Among 10 crystals of space group R3m, we look for one with a density of 4.95 g/cm³ ± 0.10 g/cm³. Candidates are calculated one by one with PBE+D3(BJ) in GPAW 26.7.0.

The mean atomic mass of each candidate is already known:

| candidate | mean atomic mass (u) |
|---|---|
| TaSeS | 97 |
| AlAuPCl | 73 |
| CaMgPBr | 44 |
| TaNb3S8 | 60 |
| AlAuPBr | 84 |
| MoSe2 | 85 |
| CeZrS2O2 | 55 |
| Sb2TeSeS | 96 |
| AlAuPI | 95 |
| NiPtTe2 | 127 |

For crystals of space group R3m, a higher mean atomic mass has mostly gone with a higher density in earlier results, and the choice follows this. The first candidate is AlAuPCl. Its density comes out as 6.25 g/cm³. Too high, so next a crystal with a lower mean atomic mass: CeZrS2O2, at 55 u. It gives 5.01 g/cm³. That is the crystal we were looking for, found after two runs.